### Setting the mean nearest-neighbour distance of TiPt3Se8 (C2/m) through the biaxial strain in the (100) plane

Here is the question. At which biaxial strain in the (100) plane does the mean nearest-neighbour distance of TiPt3Se8 (C2/m) reach 2.5137 Å, within 0.0010 Å? We answer it with r2SCAN+D3(BJ) calculations in VASP 6.6.1. Nothing between the listed points is computed. The available settings are -2.4, -1.2, 0, +1.2 and +2.4 %.

At -2.4 %, the first run gives 2.5079 Å. The value came out too low. What we know is that stretching a crystal usually moves its atoms apart. So 0 % is the sensible next step. It gives 2.5204 Å. Use the last two points for a linear estimate. That gives about -1.3 %. The available setting nearest to it is -1.2 %, with 2.5140 Å. That is close enough to the target. The search took three runs.

All the runs are collected in the table that follows. The order is the order in which they were made.

```
strain (%)  mean nearest-neighbour distance (Å)
-2.4                                     2.5079
0                                        2.5204
-1.2                                     2.5140
```